Target: a density of 4.184 g/cm³ ± 0.010 g/cm³ for Mg3Sb2 (P-3m1). Setting varied: pressure. Method: PET-OMAD-S, run in UPET. Runs are possible only at the following settings: 0, 1, 2 and 3 GPa.

At 0 GPa the first run gives 4.089 g/cm³. The result so far is too low. As pressure raises the density, the search moves to 1 GPa, which yields 4.178 g/cm³. This lies within the tolerance of the target, so no further run is needed. Total: two runs.